At which biaxial strain in the (001) plane does HfN (rock salt) have a maximum zone-centre phonon frequency without LO shift of 368 cm⁻¹? A deviation of up to 2 cm⁻¹ is accepted. The search uses SevenNet-0 calculations run in SevenNet 0.13.0. No runs can be made at settings other than 0, +1, +2 and +3 %.

A first run at 0 % gives 346 cm⁻¹. Step one took the extreme setting. The value came out too low. This leaves settings on a single side. +1 % is chosen next. The result is 358 cm⁻¹. The last two results define a straight line. It meets the target near +1.8 %. The next run is at +2 %, the nearest available setting, and gives 368 cm⁻¹. This lies within the tolerance. The search ends after three runs.